Matching a required maximum zone-centre phonon frequency without LO shift within crystals of space group P3m1

The search covers 12 crystals of space group P3m1, and ends when a candidate with a maximum zone-centre phonon frequency without LO shift of 772 cm⁻¹, within 20 cm⁻¹, is found. Each SevenNet-0 calculation is done in SevenNet 0.13.0.

The candidates are listed below with their mean atomic mass, which is already known.

| candidate | mean atomic mass (u) |
|---|---|
| LaScO3 | 46.37 |
| Zr4Hf2B5C | 65.66 |
| AlCuAg | 66.13 |
| NiPtGe3 | 94.33 |
| GaInCuAgO4 | 52.49 |
| MnCdTe2 | 105.64 |
| ZrSi3Ge4 | 58.25 |
| Al6CoPt3 | 80.61 |
| Ni4Cu5Sn3 | 75.72 |
| AlNiCu | 49.74 |
| ScAl2GaN4 | 28.08 |
| CdSiSbN | 69.07 |

In earlier results for crystals of space group P3m1, those with a higher mean atomic mass have mostly had a lower maximum zone-centre phonon frequency without LO shift. This trend, which holds for crystals of space group P3m1, is used to guide the choice.

First, LaScO3 is calculated: 589 cm⁻¹. Too low, so ScAl2GaN4 is chosen next for its lower mean atomic mass of 28.08 u. Its result is 781 cm⁻¹. This crystal is therefore the one that was looked for, and no further candidates need checking.